We want to find which of 8 crystals of four elements has a bulk modulus of 44 GPa, within 7 GPa. We calculate the bulk modulus for one candidate at a time with PET-MAD-S 1.6 in UPET. Earlier calculations give the mean nearest-neighbour distance of each candidate, as listed below.

| candidate | mean nearest-neighbour distance (Å) |
|---|---|
| Al2InAsP2 (Cm) | 2.41 |
| Zn2GaIn3Te8 (C2) | 2.69 |
| Ca4Si6BC (R3) | 2.31 |
| AlAgW2O8 (C2/c) | 1.87 |
| Hf2Mo2CN3 (R-3m) | 2.21 |
| AlGaInP3 (Cm) | 2.39 |
| Si2GeSn2C3 (Cm) | 1.91 |
| YAl3In2N6 (P3m1) | 2.17 |

Among crystals of four elements, a larger mean nearest-neighbour distance mostly goes with a lower bulk modulus, according to earlier results. This guides which candidate I pick next.

Our first calculation treats Hf2Mo2CN3 and gives a bulk modulus of 248 GPa. With the result above the target, we turn to a larger mean nearest-neighbour distance. The candidate Zn2GaIn3Te8 has a mean nearest-neighbour distance of 2.69 Å and gives 28 GPa. The value falls short of the target. We therefore try Al2InAsP2, which has a smaller mean nearest-neighbour distance of 2.41 Å, and obtain 69 GPa. The search toward the target of 44 GPa ends without a match. Based on the results and the rule I follow, the mean nearest-neighbour distance should lie between 2.41 Å and 2.69 Å, but none of the candidates I have not yet tried falls there. The closest value belongs to Zn2GaIn3Te8: 28 GPa.